This search covers 16 crystals that contain arsenic, and the aim is a band gap of 2.4 eV within 0.1 eV. Candidates are calculated one by one with vdW-DF3-opt2 in Quantum ESPRESSO 7.5.

Each candidate's mean atomic mass, known beforehand, appears in the table below.

```
candidate       structure  mean atomic mass (u)
B4AsN3              P-43m                 20.02
ZnAlAsSe              R3m                 61.56
CuGeAsTe              R3m                 84.67
MgSiAs2             I-42d                 50.56
CuGeAsSe              R3m                 72.52
Ga2In4As3P3          P3m1                 76.37
KAs4ClO6           P6/mmm                 39.19
GaInCdSiAs4           I-4                 78.09
In2CdSiAs4          I-42m                 83.73
KAs4IO6            P6/mmm                 46.81
Mg2SiGeAs4            I-4                 56.13
KAs4BrO6           P6/mmm                 42.89
B2AsN               P-4m2                 27.64
Al3Ga2InAs6          P3m1                 65.40
Ge2As2O            Cmc2_1                 62.22
Zn3Al3SbAs2Se3         Cm                 65.47
```

The choice draws on earlier results for crystals that contain arsenic: those with a higher mean atomic mass mostly show a smaller band gap.

Starting with In2CdSiAs4, the calculation gives 0.0 eV.

This is too low, so a crystal with a lower mean atomic mass is next: KAs4ClO6, with 39.19 u. It gives 3.2 eV.

From a linear estimate through the last two results, the target lies near a mean atomic mass of 50.33 u. The closest remaining candidate is MgSiAs2, at 50.56 u, which gives 1.2 eV.

Linear estimation from the last two results suggests a mean atomic mass of about 43.74 u. With 42.89 u, KAs4BrO6 is the nearest candidate left. It yields 2.9 eV.

The last two results, joined by a straight line, point to a mean atomic mass near 45.15 u. Next is KAs4IO6, whose mean atomic mass of 46.81 u is closest, and it gives 2.4 eV.

That value lies close enough to 2.4 eV, and this crystal ends the search after five runs.